**Screening crystals that contain manganese for a specified degree of spin polarisation near the Fermi level**

Of 9 crystals that contain manganese, which reaches a degree of spin polarisation near the Fermi level of 16.8 %, within 2.0 %? Calculations with PBE+D2 in Quantum ESPRESSO 7.5 answer this, one candidate at a time. Before these calculations, each structure was relaxed with PBE.

Known mean atomic mass of the candidates:

| candidate | mean atomic mass (u) |
|---|---|
| MnCoNiPd (Pmmm) | 69.75 |
| MnPd2Sb (Heusler) | 97.38 |
| LiMnC2O6 (R32) | 18.19 |
| MnNi2Sb (Heusler) | 73.52 |
| CaMnSi (P4/nmm) | 41.03 |
| Ti2MnFe (P4/mmm) | 51.63 |
| MnSi (P2_13) | 41.51 |
| MnCo7 (Cmm2) | 58.43 |
| MnSi (zinc blende) | 41.51 |

Among crystals that contain manganese, those with a higher mean atomic mass have mostly had a lower degree of spin polarisation near the Fermi level in earlier results, and the search uses this.

The search starts with Ti2MnFe, which gives 45.7 %. This is too high, so the next candidate has a higher mean atomic mass: MnCoNiPd, with 69.75 u. It gives 43.3 %. Too high. Next is a crystal with a higher mean atomic mass: MnPd2Sb, at 97.38 u. It gives 16.4 %. This meets the target within the tolerance, so the search ends here with this crystal.